# Choosing the strain along [001] under uniaxial stress for a desired transverse strain in Sb2Se3 (Pnma)

The transverse strain of Sb2Se3 (Pnma) depends on the strain along [001] under uniaxial stress, and the task is to find the setting at which it equals 0.6 % within 0.1 %. All calculations use r2SCAN+D3(BJ) in the unnamed plane-wave code. The calculations are possible at the settings -2, -1, +1 and +2 % and at no others.

At -1 %, the first run gives a value of 0.3 %. So far the value is too low. Since a crystal that is stretched in one direction usually shrinks across it, the next setting should lie on the side that corrects this, and -2 % was chosen. It gave 0.6 %. With this result the target of 0.6 % is met within the tolerance, and the search ends.